Using VASP with rSCAN, I searched for the biaxial strain in the (0001) plane at which the minimum direct gap of Na2TiMoO6 (R3) comes to 2.36 eV, within 0.01 eV. The crystal structures were relaxed with PBEsol beforehand. For this check, the available settings are -3, -1.5, 0, +1.5 and +3 %, so the answer has to come from one of those.

The first calculation, at 0 %, gives 2.39 eV. The value is above the target, but one run says nothing about the slope. A second run at +1.5 % gives 2.38 eV.

A linear estimate gives about +4.5 %. The closest available setting is +3 %, with 2.36 eV. Good enough. The search ends here, after three runs in total.